Bulk modulus of crystals of space group P3m1 that contain arsenic and selection of a candidate

The aim is to identify which of 12 crystals of space group P3m1 that contain arsenic has a bulk modulus of 50.30 GPa, within 2.00 GPa. The bulk modulus is calculated for one candidate at a time with PET-MAD-S 1.6 in UPET. For each candidate, the mean nearest-neighbour distance has been obtained in earlier calculations. These values are listed here.

```
candidate     mean nearest-neighbour distance (Å)
Ga8Sb3As2P3                                2.4510
Ga2AsP                                     2.3879
GaIn3Sb2As2                                2.6218
Ga3SbAs2                                   2.4840
Ga2In4Sb3As3                               2.6367
GaIn5SbAs5                                 2.6117
In2AsP                                     2.5854
Al2AsP                                     2.4007
ScAlIn4As2N4                               2.2183
Al2GaAs2N                                  2.1976
LuCdCuAs2                                  2.5995
AlB5As2P4                                  1.9688
```

The choice of candidates is guided by earlier results for crystals of space group P3m1 that contain arsenic, in which a larger mean nearest-neighbour distance mostly goes with a lower bulk modulus.

1. The search begins with Al2AsP, giving 74.42 GPa.
2. Since the value was above the target, GaIn5SbAs5 was tried next, with a larger mean nearest-neighbour distance of 2.6117 Å. The result was 54.15 GPa.
3. To bring the value down, the search moved to a larger mean nearest-neighbour distance: Ga2In4Sb3As3, with 2.6367 Å, gave 49.09 GPa.

This is within the tolerance of the target, so this crystal is the one sought, and the search was ended after three runs.